**Searching elemental crystals for a target minimum direct gap**

We are looking for a crystal among 9 elemental crystals whose minimum direct gap is 3.7 eV, give or take 0.2 eV. Each candidate is calculated separately with PBE in the unnamed code.

For each candidate, the volume per atom is known from previous calculations:

| candidate | volume per atom (Å³) |
|---|---|
| Si (Cmcm) | 22.01 |
| C (P6_3/mmc) | 5.71 |
| C (diamond) | 5.70 |
| Te (P3_121) | 35.12 |
| Si (C2/m) | 21.25 |
| C (Cmcm) | 6.18 |
| Si (diamond) | 20.46 |
| Te (P3_221) | 35.11 |
| Si (P6_3/mmc) | 20.45 |

Among elemental crystals, a larger volume per atom mostly goes with a smaller minimum direct gap, according to earlier results. That helps us decide which candidate to try.

1. First we calculate Si (Cmcm) and get 0.6 eV.
2. Since the result is too low, the next candidate should have a smaller volume per atom. We take C (P6_3/mmc) (5.71 Å³) and get 5.0 eV.
3. We are above the target. The next crystal, C (Cmcm), has a larger volume per atom (6.18 Å³) and gives 3.6 eV.

Its value is close enough to 3.7 eV, which makes it the crystal we wanted. The search took three runs.